### Screening crystals of space group P-6m2 that contain carbon for a specified density

The target is a density of 8.02 g/cm³, within 0.20 g/cm³, among 15 crystals of space group P-6m2 that contain carbon. Calculations with PBE in VASP were done for one candidate at a time. The table below gives the mean atomic mass of every candidate, which was known beforehand.

| candidate | mean atomic mass (u) |
|---|---|
| NdCdC | 89.6 |
| Be2CN | 11.0 |
| Sc3C | 36.7 |
| Sb2As2C | 81.1 |
| Nb3C2 | 60.5 |
| Li5C | 7.8 |
| PrAgC | 86.9 |
| SrTiC | 49.2 |
| Be3Ga3C2 | 32.5 |
| B3C2 | 11.3 |
| SiC5 | 14.7 |
| Hf5C3 | 116.1 |
| Hf2C | 123.0 |
| Al3C2 | 21.0 |
| C | 12.0 |

For crystals of space group P-6m2 that contain carbon, earlier results suggest that a higher mean atomic mass usually goes with a higher density. This trend helped to decide which candidate to try next.

First, Hf2C was calculated, and the result is 12.20 g/cm³.

As this is too high, a crystal with a lower mean atomic mass was needed, and Nb3C2, at 60.5 u, gives 7.56 g/cm³.

The result falls short of the target, so Sb2As2C was chosen for its higher mean atomic mass (81.1 u). It gives 5.33 g/cm³.

Contrary to the rule of thumb, Sb2As2C is further from the target, so other factors besides the mean atomic mass must play a part. The search continues. Since the result is too low, I moved to NdCdC, whose mean atomic mass is higher at 89.6 u, and this gives 7.75 g/cm³.

The value is below the target, so the next candidate has a higher mean atomic mass. This is Hf5C3 (116.1 u), which gives 7.92 g/cm³.

This is within the tolerance, so this crystal is the one that was being looked for.